**The minimum direct gap of In2SeS (P-6m2) as a function of biaxial strain in the (0001) plane**

Using LDA in Quantum ESPRESSO, I searched for the biaxial strain in the (0001) plane that brings the minimum direct gap of In2SeS (P-6m2) to 0.515 eV, within 0.030 eV. The geometries were relaxed with r2SCAN+D3(BJ) in a separate step before I ran these calculations. The available settings are -2, -1, 0 and +1 %. No runs are possible between or beyond these values.

The search began at +1 %, with a result of 0.159 eV. Starting from the extreme setting gave a result below the target, so there was only one direction left to go. I moved to -1 %, and the result was 0.514 eV. Since this lies within the tolerance, no further runs were needed. The search took two runs in total.